## Search among crystals of space group P3m1 that contain nitrogen for a given density

The task is to find, among 9 crystals of space group P3m1 that contain nitrogen, one with a density of 6.298 g/cm³ to within 0.200 g/cm³. Candidates are calculated one by one with HSE06 in the unnamed plane-wave code.

Each candidate's mean atomic mass, known beforehand, is given in the table below.

| candidate | mean atomic mass (u) |
|---|---|
| MgHfN2 | 57.7 |
| HfZnN2 | 68.0 |
| MgTiN2 | 25.0 |
| Ti2Ta2CN | 80.6 |
| Ta2Nb2CN | 95.6 |
| NbGaN2 | 47.7 |
| AlGa3As3N | 59.4 |
| AlB3As3N | 37.3 |
| MgZrN2 | 35.9 |

Among crystals of space group P3m1 that contain nitrogen, a higher mean atomic mass has mostly gone with a higher density in earlier results, and the choice is guided by this.

For MgZrN2, the first candidate, the density comes out at 4.734 g/cm³. The value lies below the target, so NbGaN2, whose mean atomic mass of 47.7 u is higher, is calculated next, giving 6.393 g/cm³. As the value meets the target of 6.298 g/cm³ within the tolerance, the search ends with this crystal.